Question: at which share of S replaced by Se does the density of W3MoTe2S6 (Pm) reach 7.77 g/cm³, within 0.06 g/cm³? We answer this with PET-OMat-S+D3(BJ) calculations in UPET. Runs are only possible at 0, 16.7, 50, 83.3 and 100 %.

The search begins at 100 %, with a result of 8.97 g/cm³.

The opening run used one end of the settings. Its value is above what we want. Only the settings on one side can help now. With 83.3 %, the result is 8.81 g/cm³.

The last change helped but did not reach the target. We go further, to 50 %, and get 8.44 g/cm³.

The direction was right, but the step was too small. The next run is at 0 %, and it gives 7.76 g/cm³.

That is close enough to 7.77 g/cm³. We stop after four runs.

If exactly 7.77 g/cm³ is needed, interpolation points to about 0.7 %.

The table below lists every run described above, in the order it was made.

| share replaced (%) | density (g/cm³) |
|---|---|
| 100 | 8.97 |
| 83.3 | 8.81 |
| 50 | 8.44 |
| 0 | 7.76 |